We search for the strain along [001] under uniaxial stress at which the density of ZrC (rock salt) reaches 6.453 g/cm³ within 0.009 g/cm³, using PBE calculations in Quantum ESPRESSO 7.5. The available settings are limited to 0, +1.5, +3 and +4.5 %.

Our starting point is 0 %, with a result of 6.572 g/cm³. So far the result is too high. From physics, stretching a crystal usually lowers its density. This points to +1.5 %, and the run gives 6.510 g/cm³.

A linear estimate from the last two runs places the target near +2.9 %. We run the closest available setting, +3 %, and obtain 6.447 g/cm³. We reach the target at +3 % with 6.447 g/cm³, using three runs altogether.